This section determines the biaxial strain in the (001) plane required for LuYGa2In4 (Pmm2) to reach a mean nearest-neighbour distance of 3.0861 Å within 0.0020 Å. All runs were performed in GPAW at the PBEsol level. Calculations are available only at 0, +1, +2 and +3 %.

Starting at 0 % gave 3.0796 Å. Because stretching a crystal usually moves its atoms apart, a result that is too low indicates on which side the next setting lies. +2 % was therefore run, giving 3.0981 Å. A straight line through the last two runs reaches the target at about +0.7 %. The nearest available setting, +1 %, gave 3.0903 Å. No setting meets the target. The target of 3.0861 Å lies between the results for the neighbouring settings 0 % and +1 %, but neither is within the tolerance. The closest result, 3.0903 Å, was obtained with +1 %. Linear interpolation between the two results reaches the target at about +0.6 %.

The sequence of runs is reproduced in the table that follows.

| strain (%) | mean nearest-neighbour distance (Å) |
|---|---|
| 0 | 3.0796 |
| 2 | 3.0981 |
| 1 | 3.0903 |